Searching among crystals that contain niobium for a target density

Here we search 15 crystals that contain niobium for a density of 14.9 g/cm³ within 0.3 g/cm³. We run optB86b-vdW calculations in VASP, one candidate after the other. The table below lists the mean atomic mass of each candidate, which is already known.

| candidate | structure | mean atomic mass (u) |
|---|---|---|
| NbGe | rock salt | 82.77 |
| NbW2CN2 | P3m1 | 83.44 |
| HfNbC | Cm | 94.47 |
| HfNbGe2 | P4/mmm | 104.16 |
| HfNbC2 | P4/mmm | 73.85 |
| NbVC | P3m1 | 51.95 |
| Nb2W3 | R-3m | 147.47 |
| Nb2Cu3Ag | P3m1 | 80.72 |
| NbTe4 | P4/mcc | 120.66 |
| NbP | I4_1md | 61.94 |
| TaNb2C3 | P-3m1 | 67.13 |
| NbIr | P4/mmm | 142.56 |
| ZrNbN2 | P4/mmm | 53.04 |
| HfNbSi2 | P4/mmm | 81.89 |
| NbRu | CsCl type | 96.99 |

The search is guided by a trend seen in earlier results for crystals that contain niobium, where a higher mean atomic mass mostly goes with a higher density.

The first candidate is HfNbC2, and its density comes out as 10.4 g/cm³.

Since we are below the target, we move to a higher mean atomic mass. The candidate is NbTe4 (120.66 u), and it gives 6.8 g/cm³.

The result for NbTe4 moved away from the target, against the rule of thumb. So mean atomic mass is not all that counts, and we carry on with the search. We fell short, so next comes Nb2W3, whose mean atomic mass of 147.47 u is higher. Its result is 14.8 g/cm³.

This crystal meets the target of 14.9 g/cm³ within the tolerance, so it is the one we were looking for. The search took three runs.